# The strain along [001] under uniaxial stress required for a given volume per atom of GeSiC2 (P-4m2)

This entry determines the strain along [001] under uniaxial stress at which GeSiC2 (P-4m2) attains a volume per atom of 11.722 Å³, within a tolerance of 0.005 Å³. The calculations use GFN1-xTB and were run in tblite 0.8.0. The available settings are restricted to -1, -0.5, 0, +0.5 and +1 %, and no intermediate values can be computed.

Starting at +1 %, one obtains 11.817 Å³. The next run uses 0 % and gives 11.769 Å³. This setting was chosen because the value so far was too high, and stretching a crystal usually gives it more volume. A straight line through the last two runs reaches the target at about -0.98 %. The nearest available setting is -1 %, which gives 11.722 Å³. The result is thus close enough to the target, and the search is complete after three runs.